For GaIn3O6 (R3), I look for the share of In replaced by Al that brings the mean nearest-neighbour distance to 2.056 Å, with a tolerance of 0.009 Å. Each run is a PBEsol calculation in VASP 6.6.1. For this question, I am limited to 0, 33.3, 66.7 and 100 %.

My first run is at 66.7 %. The result is 1.911 Å. Since the result lies below the target and one run says nothing about the direction, I add a run at 0 %, which gives 2.050 Å. This is within the tolerance, so the search ends here.